At which strain along [0001] under uniaxial stress does the uniaxial stress of YSc2N3 (P-3m1) come to -3.8 GPa within 0.7 GPa? This was determined from a series of PBE calculations performed with the unnamed plane-wave code. Runs are available at -2, -1, +1 and +2 % and at no other settings.

The first run, at -2 %, gives -6.9 GPa.

The value obtained so far is too low. Since more stretching needs more tensile stress, the next run was made at +1 %, which gives 3.5 GPa.

A straight line through the last two runs reaches the target at about -1.1 %. The nearest available setting is -1 %, which gives -3.5 GPa.

This lies within the tolerance, and the search ends here.